Finding the right minimum direct gap among crystals that contain arsenic

The task: among 11 crystals that contain arsenic, find one whose minimum direct gap is 0.464 eV, within 0.050 eV. We run LAK in VASP for one crystal at a time. The geometry of each crystal was relaxed earlier, using PBE.

Each candidate comes with a known mean atomic mass, listed here:

```
candidate    structure  mean atomic mass (u)
Al5Ga2As5P2        R3m                 50.78
Al5B2As5P2         R3m                 42.36
HgAs2O6          P-31m                 49.60
Al7As3P4           R3m                 38.40
TaAsO4            Cmmm                 53.31
Ga7As2P5           R3m                 56.63
Sr4As2O         I4/mmm                 73.76
FeAs2             Pnnm                 68.56
AlIn3As3P           Pm                 78.40
Sn3As4           I-43d                 93.69
Al4Sb3As         P-43m                 68.52
```

Among crystals that contain arsenic, a higher mean atomic mass mostly goes with a smaller minimum direct gap, according to earlier results. That helps us pick the next candidate.

1. First candidate: Ga7As2P5. Its minimum direct gap is 1.882 eV.
2. Too high. The next candidate should have a higher mean atomic mass. We choose Sn3As4, whose mean atomic mass is 93.69 u, and get 0.459 eV.

It meets the target within the tolerance. We have found our crystal.